Sought: a crystal among 8 crystals of space group R32 whose band gap is 2.630 eV, within 0.100 eV. The band gap is obtained with PBE+D3(BJ) in Quantum ESPRESSO, for one candidate at a time. The structures used here were obtained beforehand by relaxation with PBE.

The mean atomic mass of each candidate is already known and is listed below.

| candidate | mean atomic mass (u) |
|---|---|
| Au5Sn | 183.93 |
| Au5Sb | 184.44 |
| Au5Bi | 198.97 |
| CuAu5 | 174.73 |
| LaAl2BiO6 | 49.78 |
| LaLuAl2O6 | 46.38 |
| AlInO3 | 37.96 |
| GaInO3 | 46.51 |

A trend known from earlier results for crystals of space group R32 was used: a higher mean atomic mass mostly goes with a smaller band gap.

For the first candidate, Au5Sb, a value of 0.000 eV is found. With the result too low, LaAl2BiO6 is taken next, as its mean atomic mass of 49.78 u is lower. It gives 2.675 eV. The target 2.630 eV is thereby met, so this crystal was taken as the one looked for.